The question is which of 12 crystals of space group C2 has an effective electron mass of 0.70 mₑ, to within 0.06 mₑ. The effective electron mass is calculated for one candidate at a time with PBE in the unnamed plane-wave code. For each candidate, the band gap from previous calculations is listed below.

| candidate | band gap (eV) |
|---|---|
| Ga3In2N5 | 0.5 |
| LuB3O6 | 5.1 |
| Si2SnCO8 | 3.0 |
| InB3O6 | 3.2 |
| Al5In3As2P6 | 1.6 |
| Si4Se7S | 2.4 |
| V2ZnCdO7 | 2.5 |
| BaSrAg4O4 | 1.6 |
| Ge4Se7S | 1.7 |
| AlIn7As2P6 | 0.4 |
| ZnHg2Se3 | 1.0 |
| ScInN2 | 1.7 |

Among crystals of space group C2, a larger band gap has mostly gone with a larger effective electron mass in earlier results. The search uses this as a guide.

The first candidate is ScInN2, and its effective electron mass comes out as 0.21 mₑ. The value falls short, so we pick Si2SnCO8, with a larger band gap of 3.0 eV. Result: 0.68 mₑ. That is the one. Two runs in all.